The goal is to find the strain along [100] under uniaxial stress that gives Li4NbO4 (I4/m) a volume per atom of 10.486 Å³, within 0.009 Å³. Calculations with PBEsol in VASP 6.6.1 are used for this. We were limited to runs at -3, -1.5, 0, +1.5 and +3 %.

The first calculation is at 0 %. The result is 10.556 Å³. So far the result is too high. Since stretching a crystal usually gives it more volume, the next setting should be -1.5 %. The run with -1.5 % gives 10.508 Å³. The result is closer to the target, but not close enough. I continued in the same direction to -3 %. There the result is 10.462 Å³. The target of 10.486 Å³ cannot be met with the available settings. It lies between the results of the neighbours -3 % and -1.5 %. Both results are outside the tolerance. The nearest is -1.5 %, at 10.508 Å³. The target would be reached at about -2.2 % on a straight line between them.